## Tuning the mean nearest-neighbour distance of Zr2HfTiN4 (Pmm2) through the strain along [100] under uniaxial stress

We vary the strain along [100] under uniaxial stress for Zr2HfTiN4 (Pmm2). The goal is a mean nearest-neighbour distance of 2.2139 Å, within 0.0009 Å. The calculations use PET-MAD-S 1.6 in UPET. Only a fixed set of settings is available. These are -1.5, -0.75, 0, +0.75 and +1.5 %.

We begin with +1.5 %. This gives 2.2238 Å. The result so far is too high. We know that stretching a crystal usually moves its atoms apart. So the next run uses 0 %. It gives 2.2158 Å. The step went in the right direction. It was not large enough. At -0.75 % we get 2.2113 Å. The settings -0.75 % and 0 % are neighbours. The target of 2.2139 Å lies between their results. Neither result is within the tolerance. The closer one is 0 %, with 2.2158 Å. A straight line between the two results reaches 2.2139 Å at about -0.32 %.